Among 15 selenium-doped crystals, I looked for one with a change in volume per atom of 5.494 % to within 0.300 %. The calculations were done with r2SCAN in the unnamed plane-wave code, one candidate at a time. For reference, these are the distances to the site's neighbours of the candidates, known from earlier calculations:

| candidate | crystal structure | defect | mean distance to neighbours (Å) |
|---|---|---|---|
| YGaO3 | Pnma | Se-doped, cell of 40 atoms | 2.477 |
| Ba2LaTaO6 | R-3 | Se-doped, cell of 30 atoms | 2.698 |
| Mg3BN3 | P6_3/mmc | Se-doped, cell of 56 atoms | 2.431 |
| MgAl2O4 | spinel | Se-doped, cell of 56 atoms | 2.359 |
| Bi2TeO2 | I4/mmm | Se-doped, cell of 25 atoms | 3.712 |
| Si | Cmcm | Se-doped, cell of 36 atoms | 2.544 |
| Sr2Hf3O8 | C2/m | Se-doped, cell of 26 atoms | 2.629 |
| CdCu2SnS4 | I-42m | Se-doped, cell of 32 atoms | 2.515 |
| TiAl2O5 | Cmcm | Se-doped, cell of 48 atoms | 2.360 |
| CuInS2 | I-42d | Se-doped, cell of 32 atoms | 2.783 |
| Al4Bi2O9 | Pbam | Se-doped, cell of 30 atoms | 2.462 |
| Ga6In2Sb3As5 | P3m1 | Se-doped, cell of 48 atoms | 2.663 |
| BaPtP | P2_13 | Se-doped, cell of 48 atoms | 2.627 |
| AgInTe2 | I-42d | Se-doped, cell of 32 atoms | 2.669 |
| Mg2Zn3S5 | R3m | Se-doped, cell of 30 atoms | 2.480 |

Earlier results for selenium-doped crystals show that those with a larger distance to the site's neighbours mostly have a smaller change in volume per atom, so I used that to guide the choice. The first candidate was Se-doped Ba2LaTaO6, with a change in volume per atom of 4.561 %. That is too low, so the next candidate has a smaller distance to the site's neighbours: Se-doped Si, with 2.544 Å. It gave 0.713 %. With Se-doped Si, the result went the wrong way, which shows that the distance to the site's neighbours doesn't decide everything. I continued the search. Since the result is below the target, I moved to a smaller distance to the site's neighbours and took Se-doped TiAl2O5 (2.360 Å), which gave 5.449 %. That matches the target of 5.494 % within the tolerance, so this is the crystal I was looking for. It took three runs to find it.